Calculations with PBEsol in GPAW are used to answer one question: at which strain along [100] under uniaxial stress does ZnSnAsP (I2_12_12_1) reach a band gap of 0.17 eV, within 0.01 eV? The available settings are limited to 0, +1.2, +2.4 and +3.6 %. Other settings cannot be computed.

The search begins at 0 %, and this run gives 0.32 eV. The first setting tried was the outermost one available. The value it produced was too high. Only one direction is left open. The next run uses +1.2 % and returns 0.28 eV. Following the straight line through the last two runs leads to about +4.5 %. So the next run is at +3.6 %, which yields 0.18 eV. That value is near enough to the target, so we stop after three runs.